For Zn4Hg4Te5S3 (P3m1), I want the strain along [1-100] under uniaxial stress that puts the volume per atom at 27.218 Å³, within 0.020 Å³. The runs use Stillinger-Weber in LAMMPS. Only the settings 0, +1.2, +2.4 and +3.6 % can be calculated here.

Starting at 0 %, I get 27.121 Å³. The value so far is too low. Since stretching a crystal usually gives it more volume, I moved to +2.4 %, which gave 27.325 Å³. The last two runs, joined by a straight line, point to about +1.1 %. I take +1.2 % as the nearest setting and obtain 27.221 Å³. This falls within the tolerance, so I ended the search.